# Searching indium-doped crystals for a wanted substitution energy

Question for this entry: which of the 11 indium-doped crystals reaches a substitution energy of 1.8 eV (within 0.1 eV)? Each candidate gets its own r2SCAN calculation in the unnamed code. I collected the distance to the site's neighbours of the candidates from earlier calculations:

| candidate | crystal structure | defect | mean distance to neighbours (Å) |
|---|---|---|---|
| Si3SnO8 | Immm | In-doped, cell of 48 atoms | 2.0466 |
| CoSi | P2_13 | In-doped, cell of 32 atoms | 2.6485 |
| ZnAg6Si | Pmm2 | In-doped, cell of 32 atoms | 2.9442 |
| ZnAlGaSe4 | I-4 | In-doped, cell of 35 atoms | 2.5876 |
| TiSnS4 | Imma | In-doped, cell of 36 atoms | 2.6283 |
| LiAg2Sn | Heusler | In-doped, cell of 32 atoms | 2.8469 |
| SrAl2GaSi | P-3m1 | In-doped, cell of 40 atoms | 2.7771 |
| NaAg2 | P6/mmm | In-doped, cell of 27 atoms | 3.0579 |
| ZrGeO4 | P4/nbm | In-doped, cell of 24 atoms | 2.0476 |
| Cd2Hg2Te3Se | R3m | In-doped, cell of 32 atoms | 2.8395 |
| CuAgHgSiSe4 | I-4 | In-doped, cell of 32 atoms | 2.7549 |

For indium-doped crystals, earlier results suggest that when the distance to the site's neighbours is larger, the substitution energy is mostly lower. That guides my next pick.

The first candidate is In-doped NaAg2, and its substitution energy comes out as -0.4 eV.

Below target. Next candidate: In-doped ZnAlGaSe4, distance to the site's neighbours 2.5876 Å, which is smaller. It gives 0.1 eV.

To bring the value up I chose In-doped ZrGeO4, whose distance to the site's neighbours of 2.0476 Å is smaller. Its result is 2.6 eV.

The search turns up nothing further. What I have so far, together with the rule behind the search, places the wanted distance to the site's neighbours between 2.0476 Å and 2.5876 Å. I have no untried candidate in that range. My closest result remains 2.6 eV, for In-doped ZrGeO4.